Using PET-OMat-S in UPET 0.3.1, I searched for the strain along [111] under uniaxial stress that gives ZnTe (zinc blende) a lattice thermal conductivity at 300 K of 12.53 W/(m K), within 0.04 W/(m K). Runs were possible only at 0, +0.5, +1 and +1.5 %, so the answer is limited to these settings.

At 0 %, the first result is 13.39 W/(m K). At the extreme setting used first, the computed value is too high. The remaining settings lie on a single side, and +1 % is taken next. It gives 12.98 W/(m K). The direction was right, the step too small. At +1.5 %, further on, I get 12.54 W/(m K). This is within the tolerance, so I stopped after three runs.